The question here is which biaxial strain in the (0001) plane brings the density of Si7Ge (R3m) to 2.81 g/cm³ within 0.01 g/cm³, and we address it with Tersoff in LAMMPS 22 Jul 2025. Only the settings -1.6, -0.8, 0, +0.8 and +1.6 % were available for the calculations, and any answer must be drawn from them.

At -0.8 %, the initial run gives 2.78 g/cm³. The value so far was too low. Because stretching a crystal usually lowers its density, the next run used -1.6 %, which gave 2.81 g/cm³. That is close enough to the target of 2.81 g/cm³, and the search is complete after two runs.